### Searching crystals that contain molybdenum for a wanted density

Among 14 crystals that contain molybdenum, we look for one whose density comes to 11.024 g/cm³, with a tolerance of 0.500 g/cm³. We compute the density candidate by candidate, using PBEsol in GPAW.

The table below lists the known mean atomic mass of each candidate.

| candidate | structure | mean atomic mass (u) |
|---|---|---|
| TiVIrMo | F-43m | 97 |
| CaMgMo2Se8 | I-4 | 74 |
| TaNbMoSi6 | P2 | 60 |
| MoN | wurtzite | 55 |
| CaTiMoO6 | P312 | 31 |
| Ta2Mo | P-3m1 | 153 |
| Ni2RhMo | P3m1 | 79 |
| HfTa2WMo2C6 | Pm | 82 |
| AlFeMo | I4mm | 60 |
| W7Mo | P-4m2 | 173 |
| TaW2Mo | P2/m | 161 |
| TaW2MoP4 | Cm | 96 |
| Al4Mo | Immm | 41 |
| WMo2N3 | C2/m | 70 |

Earlier results show a trend for crystals that contain molybdenum. When their mean atomic mass is higher, their density is mostly higher as well, so I let this guide the choice.

The first candidate is W7Mo, and its density is 18.062 g/cm³. Since the last value is too high, the next candidate is TiVIrMo, with a lower mean atomic mass of 97 u. We obtain 11.327 g/cm³. That is close enough to 11.024 g/cm³, and the search ends with this crystal.